This section searches 10 crystals of two elements for one with a maximum zone-centre phonon frequency without LO shift of 169 cm⁻¹, within 20 cm⁻¹, calculating one candidate at a time with WC in Quantum ESPRESSO 7.5.

Listed below is the volume per atom for each candidate, as found in earlier calculations.

| candidate | structure | volume per atom (Å³) |
|---|---|---|
| InAs | wurtzite | 28.26 |
| PbTe | NiAs type | 33.98 |
| BaSn3 | Cu3Au type | 29.19 |
| PbSe | NiAs type | 28.73 |
| FeCo | CsCl type | 11.04 |
| InPd | CsCl type | 17.25 |
| NaN3 | R-3m | 14.92 |
| NaP3 | R-3m | 30.75 |
| TaC | rock salt | 11.01 |
| Al3Rh | Cu3Au type | 14.22 |

Guiding the choice is a trend seen in earlier results for crystals of two elements: a larger volume per atom mostly goes with a lower maximum zone-centre phonon frequency without LO shift.

The search begins with NaN3, which gives 2190 cm⁻¹. Too high. Moving to a larger volume per atom, the next choice is PbTe (33.98 Å³), which yields 108 cm⁻¹. A straight line through the last two results puts the target at a volume per atom of about 33.42 Å³. Of the candidates left, NaP3 comes nearest (30.75 Å³), and it gives 739 cm⁻¹. Search outcome: the results so far and the rule guiding the search indicate that the wanted crystal should have a volume per atom between 30.75 Å³ and 33.98 Å³. None of the untried candidates falls in that range. The closest value found was that of PbTe, at 108 cm⁻¹, after three runs.